This search goes through 13 crystals of space group P3m1 that contain silicon to find one with an elastic constant C12 of 113.34 GPa, within 3.00 GPa. The elastic constant C12 is calculated with PBEsol in Quantum ESPRESSO 7.5, one candidate at a time. The table below collects the volume per atom for all candidates, known from earlier calculations.

| candidate | volume per atom (Å³) |
|---|---|
| SiGe3 | 21.961 |
| MgSiSbN | 19.553 |
| TaNbSi | 17.198 |
| WSi3C4 | 10.927 |
| SrAlSiH | 18.351 |
| ZrNbSi | 18.842 |
| ZnSiN2 | 10.421 |
| InSiCN | 12.495 |
| BaAlSiH | 20.346 |
| SiSnC2 | 13.062 |
| NbSi2C3 | 11.535 |
| Si3PbC4 | 12.058 |
| HfMoSi | 17.308 |

What do earlier results for crystals of space group P3m1 that contain silicon tell us? Mostly, a larger volume per atom goes together with a lower elastic constant C12, and we will let this guide the choice.

The first candidate is SrAlSiH, and its elastic constant C12 comes out as 42.19 GPa. This is too low, so a crystal with a smaller volume per atom is taken next: ZnSiN2, with 10.421 Å³. It gives 126.70 GPa. Next, we draw a straight line through the last two results. It meets the target near a volume per atom of 11.675 Å³, so we take NbSi2C3, the closest remaining candidate at 11.535 Å³, and get 120.70 GPa. Using a straight line through the two latest results, the estimate is a volume per atom of about 12.902 Å³. Of the candidates left, SiSnC2 (13.062 Å³) is closest, and its result is 93.86 GPa. A straight line through the last two results puts the target at a volume per atom of about 11.954 Å³. Among the crystals left, Si3PbC4 comes nearest (12.058 Å³), and it gives 95.84 GPa. After five runs, it is time to take stock. The rule behind the search, together with the results we have, places the wanted volume per atom between 11.535 Å³ and 12.058 Å³. No candidate that is still untried lies in that range. Of everything computed, NbSi2C3 came nearest, at 120.70 GPa.